The question is at which pressure the mean nearest-neighbour distance of Al4P2TeSe (Fmm2) reaches 2.4248 Å, within 0.0020 Å. I answered it with LDA calculations in CP2K 2026.2. Runs are limited to 0, 1.5, 3 and 6 GPa, and no other settings are available.

The first setting tried is 0 GPa, which gives 2.4411 Å. The value so far is too high. Since pressure usually brings the atoms closer together, the next setting to try is 3 GPa, which gave 2.4285 Å. That was a step in the right direction but too small. At 6 GPa, further on, the result is 2.4189 Å. So the search ends without a match. The results for 3 GPa and 6 GPa bracket 2.4248 Å, but both are outside the tolerance. The nearest is 3 GPa at 2.4285 Å, and a linear interpolation suggests the target would be reached at about 4.2 GPa.